## Selection from crystals that contain aluminium by minimum direct gap

The aim is to find, among 9 crystals that contain aluminium, one with a minimum direct gap of 5.1 eV, within 0.1 eV. Candidates are calculated one by one with PBE in FLEUR. The crystal structures had been relaxed beforehand with PBEsol.

The following table gives the known mean atomic mass of every candidate.

| candidate | structure | mean atomic mass (u) |
|---|---|---|
| Al3As2P | I-4m2 | 43.6 |
| AlCuTe2 | R-3m | 86.4 |
| AlN | NiAs type | 20.5 |
| Sc2AlBiO6 | R3 | 42.2 |
| Al3AsP2 | I-4m2 | 36.3 |
| AlGa2P3 | I-4m2 | 43.2 |
| AlGaO3 | R3c | 28.9 |
| AlGaSbP | R3m | 62.4 |
| Sc5AlN6 | P31m | 28.0 |

For crystals that contain aluminium, previous results link a higher mean atomic mass to a smaller minimum direct gap in most cases, which informs the next choice.

For Sc2AlBiO6, the first candidate, the minimum direct gap comes out as 2.6 eV.

The result falls short of the target. Next is a crystal with a lower mean atomic mass, Sc5AlN6 (28.0 u), which gives 0.7 eV.

Sc5AlN6 does not follow the rule of thumb: its result moved away from the target. Other factors besides mean atomic mass play a part. Since the value is below the target, a candidate with a lower mean atomic mass follows: AlN, at 20.5 u. Result: 5.1 eV.

This is the crystal sought, and the search ends.